Which of the 11 crystals of space group P-43m reaches a formation energy of -0.466 eV/atom, within 0.100 eV/atom? We answer this by calculating candidates one at a time with MACE-MPA-0+D3(BJ) in MACE.

Previous calculations supply the mean nearest-neighbour distance of each candidate. They are summarised in the following table.

```
candidate    mean nearest-neighbour distance (Å)
Hf4Si3GeO16                                1.702
ZnCd3O4                                    2.076
NbCu3Se4                                   2.443
NbCu3S4                                    2.332
Al4As3P                                    2.403
GaIn3As4                                   2.553
Hf3SiO8                                    1.902
NbAu3Se4                                   2.561
Hf3SnO8                                    2.070
GaIn3Sb4                                   2.727
Ga3InSb4                                   2.683
```

Within crystals of space group P-43m, earlier results link a larger mean nearest-neighbour distance to a higher formation energy in most cases. This relation shapes the choice of candidates. The first candidate is NbAu3Se4, and its formation energy comes out as -0.243 eV/atom. The result is above the target, which points to a crystal with a smaller mean nearest-neighbour distance. Next is GaIn3As4 (2.553 Å), giving -0.203 eV/atom. This is a step away from the target. GaIn3As4 does not follow the rule of thumb, so the mean nearest-neighbour distance cannot be the whole story. Since the value is too high, we picked NbCu3Se4, which has a smaller mean nearest-neighbour distance of 2.443 Å. The result is -0.442 eV/atom. This crystal is the one we were looking for, so the search stops here.